**Mean nearest-neighbour distance of C (diamond) as a function of share of C replaced by Sn**

At which share of C replaced by Sn does the mean nearest-neighbour distance of C (diamond) reach 2.8313 Å, within 0.0700 Å? Calculations with AM05+SOC in VASP 6.6.1 are used to find out. For this, the options are 0, 12.5, 50, 87.5 and 100 %, with nothing outside that list.

The first run, at 0 %, gives 1.5384 Å. Run one used an extreme setting, and its value was too low. That leaves settings on one side only, and 50 % comes next, giving 2.1856 Å.

The last two runs, joined by a straight line, suggest about 100 %. At 100 %, the nearest setting on offer, the result is 2.8425 Å. This result is within tolerance, and the search is done.

For reference, the runs described so far are collected below in the order in which they were made.

| share replaced (%) | mean nearest-neighbour distance (Å) |
|---|---|
| 0 | 1.5384 |
| 50 | 2.1856 |
| 100 | 2.8425 |